**Worked example: choosing among crystals that contain gallium by maximum zone-centre phonon frequency without LO shift**

Using MACE-MPA-0 calculations in MACE 0.3.16, one crystal at a time, we look among 9 crystals that contain gallium for a maximum zone-centre phonon frequency without LO shift of 205.97 cm⁻¹, within 20.00 cm⁻¹. We start from what earlier calculations have already established, namely the bulk modulus of each candidate, given in the table that follows.

| candidate | structure | bulk modulus (GPa) |
|---|---|---|
| La2AlGaO6 | R-3 | 180.2 |
| Ga2InSb3 | C222_1 | 46.4 |
| GaIn4Sb4N | Cm | 47.3 |
| Ga3In3As4N2 | Pm | 66.0 |
| Mn4AlGaC2 | P-6m2 | 123.3 |
| ThGaSi | I-4m2 | 107.3 |
| La2AlGa3Ni2 | Amm2 | 75.1 |
| GaIn2BiSb2 | Imm2 | 40.5 |
| MgScGaO4 | Imma | 155.1 |

Among crystals that contain gallium, earlier results show that a higher bulk modulus mostly goes with a higher maximum zone-centre phonon frequency without LO shift. This trend helps us decide which candidate to try next. For La2AlGaO6, our first candidate, the result is 687.60 cm⁻¹. This is too high, so we turn to a crystal with a lower bulk modulus: Ga2InSb3, whose bulk modulus is 46.4 GPa. It gives 200.01 cm⁻¹. The result meets the condition, so this is the crystal sought, found after two runs.